# Selection of a crystal by surface energy from films with (10-10) faces

Target: a surface energy of 1.116 J/m², within 0.100 J/m², among 10 films with (10-10) faces. Each candidate is calculated in turn with SevenNet-0 in SevenNet.

From earlier calculations, the candidates have the following mean nearest-neighbour distances.

| candidate | crystal structure | film | mean nearest-neighbour distance (Å) |
|---|---|---|---|
| InSb(10-10) | wurtzite | 4.0 Å | 2.83 |
| MgTe(10-10) | wurtzite | 4.0 Å | 2.77 |
| FePt(10-10) | R-3m | 5.5 Å | 2.53 |
| Pd2Si(10-10) | P-62m | 5.6 Å | 2.41 |
| TiMoC2(10-10) | R-3m | 4.4 Å | 2.01 |
| Al3Ni2(10-10) | P-3m1 | 3.5 Å | 2.35 |
| ZrHf2C3(10-10) | P-3m1 | 11.4 Å | 2.25 |
| TiSe(10-10) | NiAs type | 5.8 Å | 2.59 |
| GaCuO2(10-10) | R-3m | 5.1 Å | 1.83 |
| GaAs(10-10) | wurtzite | 13.8 Å | 2.46 |

Among films with (10-10) faces, a larger mean nearest-neighbour distance has mostly gone with a lower surface energy in earlier results. The search uses this as a guide.

The surface energy of TiSe(10-10), the first candidate, comes out as 0.394 J/m². The value is below the target. A candidate with a smaller mean nearest-neighbour distance, Pd2Si(10-10) at 2.41 Å, gives 1.181 J/m². The result is within tolerance, and the search ends with this crystal after two runs.